# Searching crystals that contain cobalt for a given Debye temperature

To find which of 9 crystals that contain cobalt reaches a Debye temperature of 506.1 K (within 7.0 K), I ran MACE-MPA-0 in MACE 0.3.16 on one candidate after another. From earlier calculations I already had the volume per atom of each candidate:

| candidate | structure | volume per atom (Å³) |
|---|---|---|
| CdCo7O8 | P3m1 | 12.880 |
| Co3Pd2 | I4/mmm | 12.932 |
| CoAuSn2 | P-3m1 | 19.833 |
| MnCo5Ni2 | I4/mmm | 11.138 |
| MgZn2CoF8 | P-1 | 12.088 |
| Al2Co9Ge | P4/mmm | 11.346 |
| CoNi2RuSi8 | R-3m | 13.721 |
| KGa9Co2 | P6/mmm | 18.032 |
| TiAlCoPt | Pmmm | 13.850 |

I chose the next candidate using a trend from earlier results: for crystals that contain cobalt, a larger volume per atom mostly means a lower Debye temperature.

I began with Al2Co9Ge. Its Debye temperature comes out at 388.8 K.

That is too low. The next candidate has a smaller volume per atom. It is MnCo5Ni2, at 11.138 Å³, and it gives 506.5 K.

So this crystal is the answer, after two runs.